Screening crystals of four elements for a target minimum direct gap

Which of 14 crystals of four elements has a minimum direct gap of 1.32 eV, within 0.10 eV? To find out, the minimum direct gap is calculated with WC in SIESTA, one candidate at a time. These calculations start from structures that had already been relaxed with PBE. What is known in advance is the mean atomic mass of each candidate, given in the following table.

| candidate | mean atomic mass (u) |
|---|---|
| MgCd2Te2Se (P3m1) | 97.22 |
| BaCaHf2O6 (P4/mmm) | 63.04 |
| SrLi2Nb2O7 (I4/mmm) | 33.28 |
| Al2GaInP4 (P-42m) | 45.30 |
| ZnHgPb6Te8 (P2/m) | 158.12 |
| La2Ti3ZnO10 (I-4m2) | 40.42 |
| YAlBN3 (P2_1) | 28.12 |
| Ba2ScTaS6 (R-3) | 69.29 |
| Al2BAsN4 (Pm) | 24.47 |
| LaYAl2O6 (I-42m) | 37.78 |
| Ba4Sn5PbO15 (P4/mmm) | 63.60 |
| Al2Ga2AsP3 (Cm) | 45.16 |
| Al6InAs6P (Imm2) | 54.09 |
| KInH2O2 (Amm2) | 31.32 |

Among crystals of four elements, a higher mean atomic mass has mostly gone with a smaller minimum direct gap in earlier results, and the search uses this to pick candidates.

We begin with La2Ti3ZnO10. Its minimum direct gap comes out as 2.27 eV. That is too high, so the next candidate should have a higher mean atomic mass: Ba2ScTaS6, at 69.29 u. It gives 0.65 eV. A straight-line estimate from the last two runs calls for a mean atomic mass of around 57.35 u. Next comes Al6InAs6P, the nearest remaining candidate at 54.09 u, which gives 1.25 eV. Al6InAs6P meets the target with 1.25 eV, after three runs.